This entry follows a search among 9 crystals that contain germanium for a minimum direct gap of 1.58 eV, to within 0.10 eV. Each candidate was calculated in turn with LDA in GPAW. We already know the mean atomic mass for all candidates, as shown below.

```
candidate              mean atomic mass (u)
MgGeO3 (P4mm)                          29.0
LiGeBO4 (I-4)                          22.1
SiGe9 (R3m)                            68.2
HfNiGe (half-Heusler)                 103.3
Hf3GeSn4N8 (Pm)                        74.7
TiGeO4 (I-4m2)                         30.7
SiGeN2O (Cc)                           28.9
Zn4Si3GeAs8 (P-4)                      63.6
HfTiGeO6 (P3m1)                        43.9
```

The choice is guided by earlier results for crystals that contain germanium. In these, crystals with a higher mean atomic mass mostly have a smaller minimum direct gap.

First in line is LiGeBO4. Its minimum direct gap is 5.01 eV.

Since the value is too high, the next candidate should have a higher mean atomic mass. That is Hf3GeSn4N8, at 74.7 u, and it yields 1.63 eV.

The search is finished: this is the crystal that was sought, found after two runs.